Which of 16 crystals of space group R-3m has a maximum zone-centre phonon frequency without LO shift of 158.7 cm⁻¹, within 20.0 cm⁻¹? To answer this, the maximum zone-centre phonon frequency without LO shift is calculated candidate by candidate at the PET-OMat-S level using UPET 0.3.1.

The bulk modulus of each candidate, known from earlier calculations, is listed below.

```
candidate   bulk modulus (GPa)
ZrV4N5                   266.4
TaAlW2Mo4                230.3
Zr2Hf2NbN5               248.4
Y3In2N5                  152.1
Al8Si5B                   66.8
Al4CuRu                  104.8
Ta4CrC5                  278.2
CdFe6Si                   51.4
FeCo2Au4                 142.5
Ge5SnN8                  189.1
Pb8Te4SeS3                40.8
Ac4CuHgGe2                48.7
PbSnS2                    54.2
ZrFe6Ge4                 133.9
TaVB2                    237.8
CdSnS2                    60.7
```

Previous results for crystals of space group R-3m reveal a positive correlation: those with a higher bulk modulus mostly exhibit a higher maximum zone-centre phonon frequency without LO shift. This informs the order of evaluation. The first candidate, Al8Si5B, gives a maximum zone-centre phonon frequency without LO shift of 416.3 cm⁻¹. Since the result lies above the target, the next candidate should have a lower bulk modulus. The choice is Pb8Te4SeS3 (40.8 GPa), giving 147.5 cm⁻¹. This crystal thus satisfies the target, and the search ends after two runs in total.